# Finding the strain along [110] under uniaxial stress that gives GeO2 (rutile) a chosen minimum direct gap

We ask at which strain along [110] under uniaxial stress the minimum direct gap of GeO2 (rutile) reaches 3.060 eV, within 0.006 eV, and answer with HSE06+D3(BJ) calculations in VASP 6.6.1. All structures here are relaxed beforehand with PBE. We restrict the search to -0.75, 0, +0.75 and +1.5 %, since these are the only settings at which a run is possible.

The first run, at +1.5 %, gives 2.989 eV. Our first choice is the setting at one end of the range, and the result is too low. Only one side is left to search. We continue with +0.75 %, which gives 3.025 eV. A linear estimate from the last two runs points to about +0.02 %. We run at 0 %, the closest setting we have, and get 3.063 eV. That value lies close enough to the target, 3.060 eV, and we stop after three runs.